Here is how I searched 11 crystals of the CsCl type for a density of 8.181 g/cm³, within 0.300 g/cm³. The runs used PBEsol+D3(BJ)+ATM in GPAW, one candidate at a time.

The mean atomic mass is already known for every candidate. Here it is:

| candidate | mean atomic mass (u) |
|---|---|
| TiAl | 37.4 |
| TaRu | 141.0 |
| RuSi | 64.6 |
| AlPt | 111.0 |
| TiNi | 53.3 |
| AlNi | 42.8 |
| RbAu | 141.2 |
| TiCo | 53.4 |
| NbRu | 97.0 |
| TlI | 165.6 |
| AlRu | 64.0 |

The choice follows a trend seen for crystals of the CsCl type: where the mean atomic mass is higher, the density is mostly higher too.

First up was AlNi. The result was 6.191 g/cm³. The result was below the target. So I went to a higher mean atomic mass and chose RuSi (64.6 u). That gave 8.826 g/cm³. A straight line through the two latest results hits the target at a mean atomic mass of about 59.3 u. The best match left is AlRu, at 64.0 u, and it gave 8.216 g/cm³. That matches 8.181 g/cm³ within the tolerance. This is the one. It took three runs.